# In2Se2S (P3m1): reaching a set mean nearest-neighbour distance by adjusting pressure

I am looking for the pressure at which the mean nearest-neighbour distance of In2Se2S (P3m1) comes to 2.6409 Å (within 0.0020 Å), using PBE+D3(BJ) in VASP. I can only run calculations at the following settings: 0, 1.5, 3 and 6 GPa.

My first calculation was at 0 GPa. The result is 2.6650 Å.
The value so far was too high. Since pressure usually brings the atoms closer together, I moved to 1.5 GPa, on the side this points to, and obtained 2.6508 Å.
On a linear estimate through the last two runs, the target lies at about 2.5 GPa. I used 3 GPa, the nearest available, and obtained 2.6418 Å.
This result lies within the tolerance, and I ended the search at this point.

Below is the full list of my runs up to this point, given in the order I ran them.

| pressure (GPa) | mean nearest-neighbour distance (Å) |
|---|---|
| 0 | 2.6650 |
| 1.5 | 2.6508 |
| 3 | 2.6418 |